**Crystals that contain lead: selection by formation energy**

This report covers a search among 11 crystals that contain lead for a formation energy of -0.5179 eV/atom within 0.1000 eV/atom. Each candidate is calculated separately with MACE-MPA-0 in MACE 0.3.16. Earlier calculations give the following values of mean nearest-neighbour distance for the candidates.

| candidate | structure | mean nearest-neighbour distance (Å) |
|---|---|---|
| VPbS3 | P6_3/mmc | 2.5348 |
| CaHf2PbO6 | I-42m | 2.1838 |
| ZnPb | CsCl type | 3.1644 |
| Ca2PbP2 | P-4m2 | 2.9654 |
| CsSnPbI5 | Fmmm | 3.1880 |
| Ti3Pb2O8 | C2/m | 2.0173 |
| LiTbPb | half-Heusler | 2.8841 |
| Ca2SnPbO6 | P4/mmm | 2.2261 |
| Nb3Pb | Pm-3n | 2.7640 |
| Pb5SeS4 | R-3m | 3.0228 |
| ZrTiSnPb3O9 | Cm | 2.0708 |

In earlier results for crystals that contain lead, mean nearest-neighbour distances and formation energies mostly moved in the same direction: a larger mean nearest-neighbour distance, a higher formation energy. This trend guides the selection here.

1. The search begins with ZnPb, for which the result is 0.1656 eV/atom.
2. This is too high, so a crystal with a smaller mean nearest-neighbour distance is next: LiTbPb, with 2.8841 Å. It gives -0.3190 eV/atom.
3. The last two results, joined by a straight line, point to a mean nearest-neighbour distance of roughly 2.7691 Å. Next: Nb3Pb (2.7640 Å), result 0.0782 eV/atom.
4. Nb3Pb deviates from the expected trend: its value moved away from the target. Mean nearest-neighbour distance alone does not determine the outcome. Continuing. Since the result is above target, Ca2SnPbO6 is chosen for its smaller mean nearest-neighbour distance of 2.2261 Å. It gives -1.9108 eV/atom.
5. A straight line through the last two results puts the target at a mean nearest-neighbour distance of about 2.6028 Å. Of the remaining candidates, VPbS3 (2.5348 Å) is nearest. It gives -0.5811 eV/atom.

That matches the target of -0.5179 eV/atom, so this crystal is the one sought. The search is complete after five runs.